### Protocol: selecting one of the crystals that contain aluminium by its minimum optical phonon frequency

Aim: a crystal among 12 crystals that contain aluminium with a minimum optical phonon frequency of 47 cm⁻¹, within 3 cm⁻¹. Method: PET-OMAD-S in UPET, one candidate at a time. Earlier calculations give the following bulk modulus for the candidates.

| candidate | structure | bulk modulus (GPa) |
|---|---|---|
| Al4CuRu | I422 | 98.2 |
| AlTlAsP | R3m | 60.6 |
| AlBAs2 | R3m | 85.5 |
| Al3CuPt | P3m1 | 120.1 |
| Al5SbAs4 | Imm2 | 62.9 |
| AlGa2In3P6 | P31m | 70.6 |
| Al2GaAsN2 | I-4m2 | 129.4 |
| MgAl2Se2S2 | I4_1md | 72.8 |
| Al3Sn | C2/m | 63.3 |
| Al4CuPt | R-3m | 107.0 |
| Zn2AlAgSe4 | I-42m | 61.5 |
| Al6In | C2/m | 68.5 |

Guide for the search: among crystals that contain aluminium, earlier results show that a higher bulk modulus mostly comes with a higher minimum optical phonon frequency.

The first candidate is AlBAs2, which gives 82 cm⁻¹. The value is above the target. I move to AlTlAsP, whose bulk modulus is lower (60.6 GPa), and obtain 46 cm⁻¹. With this crystal the target is met, and I end the search after two runs.